The aim is to identify which of 12 crystals of space group Pmmm has a Young's modulus of 70.3 GPa, within 9.0 GPa. The Young's modulus is calculated for one candidate at a time, using PBE in the unnamed code. The following table gives the mean nearest-neighbour distance of each candidate, taken from previous calculations.

```
candidate   mean nearest-neighbour distance (Å)
BaSrGa4                                    2.87
ZrHfSiGeO8                                 1.94
Ti2CdPb                                    2.98
VCoSi2                                     2.49
Ti2TaNbRu4                                 2.68
TaGaB4                                     2.01
TaZnB4                                     1.99
TiVSi2                                     2.55
BaSrHfTiO6                                 2.18
Cd3Ni3Au2                                  2.75
HfSiGe2O8                                  1.89
SnPb3Se2S2                                 3.02
```

Previous calculations on crystals of space group Pmmm show a tendency for the Young's modulus to be lower when the mean nearest-neighbour distance is larger. This tendency informs the choice of the next candidate.

For VCoSi2, the first crystal considered, the calculation gives 94.1 GPa. The value lies above the target. The search therefore moves to TiVSi2, whose mean nearest-neighbour distance of 2.55 Å is larger, and obtains 151.8 GPa. Against the expected trend, TiVSi2 lies further from the target than before. The mean nearest-neighbour distance evidently does not determine the result alone, and the search proceeds. Being above the target, this result points to a crystal with a larger mean nearest-neighbour distance. BaSrGa4, whose mean nearest-neighbour distance is 2.87 Å, gives 67.3 GPa. This crystal meets the criterion, and no further candidates need to be examined.